### Matching a desired net spin moment per atom within crystals that contain antimony

From a pool of 11 crystals that contain antimony, one candidate at a time is calculated with PBE in SIESTA, with the goal of finding a net spin moment per atom of 0.491 μB to within 0.040 μB. All structures had been optimised with PBEsol before the present calculations.

The density of states near the Fermi level of each candidate, known from earlier calculations, is listed below.

| candidate | DOS within 0.2 eV of the Fermi level (states/eV per atom) |
|---|---|
| FeNiSbI (P3m1) | 1.1 |
| Fe3Ag3Sb2 (P4mm) | 0.5 |
| VFeSb2O6 (R3) | 0.8 |
| Mn2NiCuSb2 (R3m) | 0.3 |
| MnPtSb (half-Heusler) | 0.3 |
| CoNiSb2O6 (P4mm) | 0.5 |
| FeNiSbCl (P3m1) | 0.7 |
| FeSb (NiAs type) | 0.9 |
| MnNi2Sb (Heusler) | 0.5 |
| MnSb (NiAs type) | 0.6 |
| Co3Ag3Sb2 (P4mm) | 1.0 |

Among crystals that contain antimony, previous calculations show that a higher density of states near the Fermi level generally accompanies a smaller net spin moment per atom. The selection is informed by this correlation. For the first candidate, FeSb, the calculated net spin moment per atom is 0.634 μB. The result is above the target, so Co3Ag3Sb2, with a higher density of states near the Fermi level of 1.0 states/eV per atom, is calculated next and gives 0.500 μB. This crystal thus satisfies the target, and the search ends after two runs in total.